The target is a band gap of 6.056 eV for KBe2BO3F2 (R32), with a tolerance of 0.004 eV. The biaxial strain in the (0001) plane is varied, and each setting is calculated with PBE in GPAW. Only the values -2.25, -1.5, -0.75 and 0 % can be sampled in the calculations.

The starting point is −1.5 %. It gives 6.016 eV.

The value is too low. A second run, at −0.75 %, is needed to see which way to go. It gives 6.044 eV.

The step went the right way. Going further, to 0 %, gives 6.058 eV.

This meets the target of 6.056 eV within the tolerance. The search ends.

The runs, interpolated, place an exact 6.056 eV at about −0.107 %.